Biaxial strain in the (100) plane as a handle on the volume per atom of Fe2Ni9Pt (P4/mmm)

Here's a search for the biaxial strain in the (100) plane at which Fe2Ni9Pt (P4/mmm) has a volume per atom of 11.286 Å³ (tolerance 0.010 Å³). All runs are EAM, done in LAMMPS. The calculations can only be done at 0, +1.5, +3 and +4.5 %. Any answer has to come from that set.

The first run, at +4.5 %, gives 11.357 Å³. The value so far is too high. Since stretching a crystal usually gives it more volume, the next setting to try is +1.5 %, which gave 11.260 Å³.

Going by a straight line through the previous two points, the target should be near +2.3 %. At +3 %, the nearest setting on offer, the result is 11.326 Å³. That's where the search stops, with no setting inside the tolerance. The target, 11.286 Å³, lies between what +1.5 % and +3 % give, and those two are neighbours. +1.5 % is the closer of the pair at 11.260 Å³, and linear interpolation puts the crossing near +2.1 %.